**Finding the thickness of a film with (11-20) faces that gives Al3Ni (R-3m) a chosen surface energy**

Wanted is the thickness of a film with (11-20) faces at which the surface energy of Al3Ni (R-3m) comes to 1.305 J/m², give or take 0.010 J/m². The answer comes from calculations with SevenNet-0 in SevenNet 0.13.0. Runs are possible only at 4.2, 5.6, 7 and 8.4 Å.

The search begins at 8.4 Å, which gives 1.091 J/m².

At the extreme setting of the first run, the value is too low. This leaves settings on one side only. The search moves to 5.6 Å. It gives 1.199 J/m².

The last step went the right way, but not far enough. The next run goes further, to 4.2 Å. It gives 1.306 J/m².

This lies within the tolerance. The search ends after three runs.

The runs, in the order in which they were made, are as follows.

| thickness (Å) | surface energy (J/m²) |
|---|---|
| 8.4 | 1.091 |
| 5.6 | 1.199 |
| 4.2 | 1.306 |